Density of TiV4Si3 (I4/mcm) and the biaxial strain in the (001) plane required for a given value

Which biaxial strain in the (001) plane gives TiV4Si3 (I4/mcm) a density of 5.257 g/cm³, to a tolerance of 0.020 g/cm³? Runs with r2SCAN in VASP settle the question. Calculations are available at the following settings only: -2.4, -1.2, 0, +1.2 and +2.4 %.

A first run at −1.2 % gives 5.350 g/cm³.

The last value was too high, and stretching a crystal usually lowers its density. Accordingly, +1.2 % is tried next and yields 5.181 g/cm³.

The straight line through the two most recent results meets the target at about +0.1 %. The nearest possible setting is 0 %, and it gives 5.268 g/cm³.

That result lies within the tolerance, and the search is complete.